A search over the biaxial strain in the (001) plane for a chosen density of SrMn7O12 (Im-3)

We determine, through calculations with SevenNet-0 in SevenNet 0.13.0, the biaxial strain in the (001) plane at which the density of SrMn7O12 (Im-3) equals 5.147 g/cm³ within 0.006 g/cm³. Runs were possible at -3, -2, -1 and 0 % and at no other settings, which limits the question to these points.

We begin at -3 %, which yields 5.275 g/cm³.

The value so far was too high. Because stretching a crystal usually lowers its density, the next run used -2 %, which gave 5.223 g/cm³.

A linear estimate from the last two runs points to about -0.5 %, so we run at -1 %, the closest available setting, and obtain 5.181 g/cm³.

A straight line through the last two runs reaches the target at about -0.2 %. The nearest available setting is 0 %, which gives 5.147 g/cm³.

The value is therefore acceptable, and the search concludes after four runs in total.